We determine the pressure at which AlAuTeSe (P4mm) attains a mean nearest-neighbour distance of 2.642 Å to within 0.005 Å, using MACE-MPA-0 in MACE 0.3.16. No setting other than 0, 2, 4 and 8 GPa can be sampled.

A first calculation at 0 GPa returns 2.684 Å. 4 GPa is chosen next because the value is too high and pressure usually brings the atoms closer together. This run gives 2.657 Å.

From a straight line through the last two runs, the target lies near 6.2 GPa. Running at the nearest setting, 8 GPa, yields 2.633 Å. No available setting meets the tolerance. The target 2.642 Å falls between the results for 4 GPa and 8 GPa, of which 8 GPa comes closest at 2.633 Å, and a straight line between them reaches the target near 6.5 GPa.

Below, the runs appear in the order in which they were made.

| pressure (GPa) | mean nearest-neighbour distance (Å) |
|---|---|
| 0 | 2.684 |
| 4 | 2.657 |
| 8 | 2.633 |